The aim of this search is to find which of 12 films that contain oxygen has an electron affinity of 2.8 eV, within 0.1 eV. The electron affinity is calculated with LDA in VASP for one candidate at a time. The geometries were taken from an earlier relaxation with PBEsol.

The following table collects the band gap of every candidate, taken from earlier calculations.

| candidate | crystal structure | film | band gap (eV) |
|---|---|---|---|
| CdO(10-10) | wurtzite | 15.7 Å | 0.152 |
| SrHfO3(001) | Pnma | 11.5 Å | 3.731 |
| HfSnO4(100) | Cmmm | 13.6 Å | 1.406 |
| Cu4SO(110) | P-43m | 6.4 Å | 0.632 |
| Ti3Zn2O8(0001) | R-3m | 4.7 Å | 2.495 |
| AlNO4(100) | P2_1 | 7.8 Å | 2.140 |
| TeO2(101) | P4_12_12 | 4.1 Å | 2.128 |
| MgZnO2(10-10) | R-3m | 5.2 Å | 0.640 |
| LiAlO2(001) | P4_12_12 | 11.0 Å | 3.829 |
| ZrTiO4(100) | C2/m | 6.1 Å | 3.541 |
| SnO2(100) | rutile | 4.8 Å | 1.793 |
| HfO2(001) | – | 10 Å, O at the surface | 3.550 |

Among films that contain oxygen, earlier results show that those with a larger band gap mostly have a smaller electron affinity. This trend guided the choice of candidates.

The first candidate is HfSnO4(100), and its electron affinity comes out as 6.4 eV.

The value exceeds the target, and the search therefore moves to a larger band gap. For LiAlO2(001), with a band gap of 3.829 eV, the result is 2.8 eV.

The result agrees with the target of 2.8 eV within the tolerance, and the search among the crystals ends here.